We want to find the pressure that brings the lattice parameter c of Sn6As3I2Cl (C2/m) to 7.890 Å, give or take 0.005 Å, using MACE-MPA-0 in MACE. Runs can be done at 0, 0.5, 1 and 1.5 GPa, but not at any setting in between or beyond.

The first run, at 0 GPa, gives 7.927 Å. The current result is too high. Given that pressure usually shortens the lattice parameters, the setting 0.5 GPa is the sensible next step, and it yields 7.888 Å. That falls close enough to 7.890 Å, and the search is done.